**Search over biaxial strain in the (001) plane for a chosen density of Ti4H5 (P-42m)**

The aim was to find the biaxial strain in the (001) plane at which the density of Ti4H5 (P-42m) reached 4.03 g/cm³, within 0.01 g/cm³. This was determined by calculations with PBEsol in VASP. Only the settings -3, -1.5, 0, +1.5 and +3 % were open to calculation.

Starting at 0 %, the calculation returned 4.12 g/cm³.
The result up to this point was too high. Because stretching a crystal usually lowers its density, the setting was changed to +3 %. This gave 4.03 g/cm³.
With this value inside the tolerance, the search was complete after two runs.